Tuning the density of BiB (zinc blende) by pressure

Question: at which pressure does the density of BiB (zinc blende) reach 9.5 g/cm³, within 0.2 g/cm³? The answer is obtained from PBE calculations in the unnamed code. Calculations are available only at -2, -1, 0, 1.8, 4.2, 9, 18, 45 and 60 GPa.

The search begins at 0 GPa with a result of 8.7 g/cm³.

The result is too low. The next setting, 9 GPa, was taken on the side indicated by the fact that pressure raises the density. It gave 9.6 g/cm³. This meets the target within the tolerance. No further runs were made.